The question is at which biaxial strain in the (0001) plane the minimum direct gap of GaCuO2 (P6_3/mmc) reaches 2.25 eV, within 0.01 eV. Calculations with r2SCAN+D3(BJ) in the unnamed plane-wave code answer it. Calculations are available only at 0, +1, +2 and +3 %, so the answer must be chosen from these settings.

A first calculation at +2 % yields 2.14 eV. The value is below the target. As a single point gives no direction, the next run is at +1 %, which yields 2.20 eV. A linear estimate from the last two results puts the target at about +0.2 %, so the run is made at 0 %, the closest setting available, and gives 2.25 eV. With this result inside the tolerance, the search stops.